This search looks for the thickness of a film with (101) faces that brings the mean nearest-neighbour distance of TiSb2 (I4/mcm) to 2.7738 Å (tolerance 0.0020 Å). Calculations use r2SCAN in VASP. The available settings are limited to 4.3, 6.5, 8.7 and 10.8 Å, and the answer must be sought among these.

Run 1 at 10.8 Å gives 2.8119 Å.

Since the first run already used an extreme setting and its value was too high, the search can only move one way. 6.5 Å is next and gives 2.7813 Å.

Right direction, not far enough yet. Next is 4.3 Å: 2.7732 Å.

This falls within the tolerance of the target, and the search ends after three runs.